Using r2SCAN in VASP, we calculate the effective hole mass of 11 crystals that contain chlorine one by one until a value of 2.204 mₑ, within 0.090 mₑ, is found.

As a starting point, the table below gives the band gap of each candidate, taken from earlier calculations.

```
candidate     structure  band gap (eV)
CsRbPtCl6         F-43m           2.20
Rb2Au2I5Cl           Cm           0.72
TiZnCl6             R-3           2.07
CsAg2IBrCl         Pmmn           2.66
CuCl        zinc blende           0.95
Ag2ClF           P4/mmm           0.66
In4Br3Cl             Cm           1.31
Sr2IBrCl2         P-6m2           3.50
Li3ScCl4F2       I4/mmm           4.62
TlCl          rock salt           2.72
Cs2AgSbCl6        Fm-3m           1.62
```

Among crystals that contain chlorine, a larger band gap has mostly gone together with a larger effective hole mass in earlier results, and the choice of candidates is guided by this.

For Li3ScCl4F2, the first candidate, the effective hole mass comes out as 2.588 mₑ.

This is too high, so a crystal with a smaller band gap comes next: Sr2IBrCl2, whose band gap is 3.50 eV. It gives 2.196 mₑ.

The search thus ends with this crystal, which meets the target within the tolerance.